# Finding the thickness of a film with (100) faces that gives Sr4Sb2O (I4/mmm) a chosen mean nearest-neighbour distance

We asked at which thickness of a film with (100) faces the mean nearest-neighbour distance of Sr4Sb2O (I4/mmm) reaches 2.8430 Å, to within 0.0010 Å, and answered this with SevenNet-0 calculations in SevenNet. Runs could be performed only at 5, 7.5, 10 and 12.5 Å.

The search begins at 12.5 Å, with a result of 2.8481 Å. Because the first run was made at an extreme setting and its value came out too high, the search can move in one direction only. With 7.5 Å, the result is 2.8409 Å.

The values at 7.5 Å and 12.5 Å lie on either side of the target, so we tried 10 Å, which lies between them, and obtained 2.8433 Å. That result lies within the tolerance, so the search stops after three runs.